Target: an in-plane stress of 1.824 GPa for GaInSb2 (P3m1), with a tolerance of 0.200 GPa. The setting to vary is the biaxial strain in the (0001) plane, and the calculations use PBEsol in GPAW. We can only run the calculations at -2, -1, +1 and +2 %.

First setting: −2 %. Result: −2.207 GPa. The value so far is too low. Since more stretching needs more tensile stress, we move to +1 %, which gives 0.962 GPa. The linear estimate from the last two runs puts the target near +1.8 %. We run at +2 %, the closest setting available, and get 1.796 GPa. That result is close enough to the target of 1.824 GPa, and we stop after three runs.